The goal is to find, among 14 crystals that contain sulfur, a crystal with a density of 4.41 g/cm³. A deviation of 0.20 g/cm³ is accepted. The density of each candidate is computed separately with PBE in the unnamed code.

The known mean atomic mass of each candidate is given in the following table.

```
candidate    structure  mean atomic mass (u)
In2S              P6mm                    87
MgS                 Cm                    28
Zn5S3O2          I-4m2                    46
Pt3S        Cu3Au type                   154
Mg3BeS            P4mm                    23
SiS4             Pm-3m                    31
Sn3PbS4             Cm                    86
RbCuS2          P4/mmm                    53
Ge3S        Cu3Au type                    62
MgCdS4          P4/mmm                    44
BaS                 Pm                    85
SnPb2S3         I4/mmm                   105
VS         zinc blende                    42
MgBeS3           P-3m1                    26
```

Earlier results indicate a rule for crystals that contain sulfur. Those with a higher mean atomic mass mostly show a higher density. The search relies on this rule. The search begins with SnPb2S3, which gives a density of 6.58 g/cm³. This is too high. A crystal with a lower mean atomic mass is next: BaS, with 85 u. It gives 4.29 g/cm³. This crystal meets the requirement. The search ends after two runs.